# Adjusting the volume per atom of SrTiO3 (cubic perovskite) by varying the biaxial strain in the (001) plane

We wish to determine the biaxial strain in the (001) plane that brings the volume per atom of SrTiO3 (cubic perovskite) to 12.45 Å³, to within 0.03 Å³. The calculations are made in CP2K with PBEsol. Only the settings 0, +1, +2 and +3 % are available for the calculations.

At +1 %, the calculated value is 12.11 Å³. Our result is too low, and we use what is known to decide the next step. As stretching a crystal usually gives it more volume, the appropriate setting is +2 %. With it we obtain 12.28 Å³. A straight line through the last two results reaches the target at about +3.0 %. The nearest available setting is +3 %, which gives 12.46 Å³. The result meets the target of 12.45 Å³ within the tolerance, and no further runs are needed.